The question here is at which biaxial strain in the (001) plane the mean nearest-neighbour distance of Zr2HfN3 (P2/m) reaches 2.2865 Å, within 0.0010 Å. I answered it with PBE calculations in the unnamed plane-wave code. Only a fixed set of settings could be run, namely -1.5, -0.75, 0, +0.75 and +1.5 %.

At +0.75 %, the first calculation yielded 2.2798 Å. The last result was too low, and because stretching a crystal usually moves its atoms apart, the following run used +1.5 %. It returned 2.2859 Å. The result meets the target of 2.2865 Å within the tolerance, which ended the search after two runs.